This report tracks a search: we vary the biaxial strain in the (010) plane for Sc2Ta2GaAs (F222) until its in-plane stress reaches -4.10 GPa within 0.40 GPa, calculating with PBE in the unnamed code. We restrict the search to -1.6, -0.8, +0.8 and +1.6 %, since the setup allows runs at these settings only.

Our first run uses -0.8 % and returns -1.86 GPa. The current value is too high, and more stretching needs more tensile stress. The next run therefore uses -1.6 % and returns -3.89 GPa. This is within the tolerance, so the search ends.